Here the target is an effective hole mass of 1.58 mₑ, within 0.05 mₑ. There are 11 crystals of three elements to choose from. We work through them one at a time with rev-vdW-DF2 in VASP.

From earlier calculations we have the band gap of all candidates. The table lists them.

| candidate | structure | band gap (eV) |
|---|---|---|
| Ca2MgSe3 | Immm | 2.238 |
| AlB5As6 | Pm | 0.554 |
| B4PN3 | Imm2 | 1.356 |
| Al6Se5S | Cm | 1.194 |
| In2TeSe | C2/m | 0.412 |
| Cd2SO4 | P2/c | 1.584 |
| BiSeCl | Pnma | 1.577 |
| Sc2Ge2S5 | P-3m1 | 0.944 |
| TiCdCl6 | R-3m | 1.842 |
| InBi3Se6 | R-3m | 0.335 |
| LaScO3 | P-6m2 | 1.475 |

Earlier work on crystals of three elements helps here. In those crystals, the effective hole mass mostly rises as the band gap rises. So we pick candidates accordingly.

1. InBi3Se6 comes first. Its effective hole mass is 0.27 mₑ.
2. This is below the target. Next comes B4PN3, whose band gap is larger: 1.356 eV. It gives 0.77 mₑ.
3. The value falls short. We choose TiCdCl6 next, since its band gap, 1.842 eV, is larger. It gives 3.44 mₑ.
4. The last two results, joined by a straight line, point to a band gap of roughly 1.503 eV. Next: LaScO3 (1.475 eV), result 1.55 mₑ.

So this crystal is the one sought. We stop here.